Calculations with LDA in SIESTA 5.4.2 were made for one candidate after another, to find among 13 crystals that contain magnesium one with a formation energy of -1.81 eV/atom within 0.07 eV/atom.

Values of the mean nearest-neighbour distance, taken from earlier calculations, were available for all candidates and are listed below.

| candidate | mean nearest-neighbour distance (Å) |
|---|---|
| MgSnO3 (P4mm) | 2.01 |
| Mg4Te2SeS (P4mm) | 2.65 |
| Mg2SnPF3 (P4/mmm) | 2.40 |
| Mg2SnPI3 (P4/mmm) | 2.90 |
| MgCuO2 (R3m) | 1.93 |
| MgZn2Cd3O6 (P31m) | 2.00 |
| Mg2SbBr (R3m) | 2.72 |
| MgCdHg3Te5 (Imm2) | 2.78 |
| MgZn5Te5S (P3m1) | 2.54 |
| K2Mg5Sn3 (I4/mmm) | 3.04 |
| Mg4GaCuO6 (P2/m) | 2.02 |
| Mg3H3N (Pm-3m) | 2.09 |
| CaMg2CdS4 (Cm) | 2.47 |

The choice of candidates followed earlier results for crystals that contain magnesium, in which a larger mean nearest-neighbour distance mostly came with a higher formation energy.

The search started with MgZn5Te5S, for which the result was -0.41 eV/atom. This was too high, so a crystal with a smaller mean nearest-neighbour distance came next: MgCuO2, with 1.93 Å. It gave -1.80 eV/atom. With this result, the crystal that had been sought was found after two runs.